We wish to determine the pressure that brings the band gap of ZnPbSe2 (P3m1) to 1.875 eV, to within 0.020 eV. The calculations are made in GPAW 26.7.0 with PBE0@PBE. It should be mentioned that the crystal structures were taken from an earlier relaxation with PBE. It should be kept in mind that runs are possible at 0, 1, 2 and 4 GPa and at no other settings.

Our starting point is 2 GPa, which gives 1.661 eV.

We are below the target, and from one result we cannot yet tell the direction. We therefore calculate at 4 GPa as well, with the result 1.486 eV.

The last two runs define a straight line, which crosses the target at approximately −0.4 GPa. At the nearest available setting, 0 GPa, we obtain 1.886 eV.

The value agrees with the target of 1.875 eV within the tolerance, which concludes the search after three runs.